## A search over the share of Tl replaced by In for a target lattice parameter c of TlS (I4/mcm)

This search targets a lattice parameter c of 6.6927 Å (within 0.0100 Å) for TlS (I4/mcm) by varying the share of Tl replaced by In. All runs use PET-OMat-S in UPET 0.3.1. For this question I was limited to 0, 25, 50, 75 and 100 %.

The initial run at 0 % gives a value of 6.9841 Å. I began at an extreme of the setting range and obtained a value above the target. That left settings on one side only, and I continued with 25 %, which yielded 6.9432 Å. I continue in the same direction to 50 %, as the previous step was too short. It gives 6.8460 Å. The last two runs, joined by a straight line, put the target at roughly 89 %. At 100 %, the nearest available setting, I find 6.6915 Å. This is close enough to 6.6927 Å to meet the tolerance, and I stopped there.

All calculations described above appear in the following table, in the order they were made.

| share replaced (%) | c (Å) |
|---|---|
| 0 | 6.9841 |
| 25 | 6.9432 |
| 50 | 6.8460 |
| 100 | 6.6915 |